This search asks at which pressure MgAlNi6C2 (P4/mmm) reaches a lattice parameter a of 3.69 Å, within 0.01 Å. UPET with PET-MAD-S 1.6 supplies the values. The available runs use 0, 5, 10 and 15 GPa, and nothing lies in between.

Starting at 15 GPa, we find 3.67 Å.

At this point the value is too low. The next run uses 10 GPa, because pressure usually shortens the lattice parameters, and it gives 3.70 Å.

This lies within the tolerance, so the search stops after two runs.

The runs suggest, by interpolation, that exactly 3.69 Å lies at about 11.67 GPa.